Locating the pressure at which IrSi (Pnma) reaches a target density

We search for the pressure at which the density of IrSi (Pnma) reaches 13.44 g/cm³ within 0.03 g/cm³, using r2SCAN calculations in VASP. The available settings are limited to 0, 2.5, 5, 7.5 and 10 GPa.

The first run, at 0 GPa, gives 12.90 g/cm³.

The current value is too low. Since pressure raises the density, the next run uses 2.5 GPa and gives 13.05 g/cm³.

From a straight line through the two most recent runs, the target lies at roughly 9.0 GPa. At 10 GPa, the closest available setting, we find 13.45 g/cm³.

This satisfies the tolerance, and the search concludes.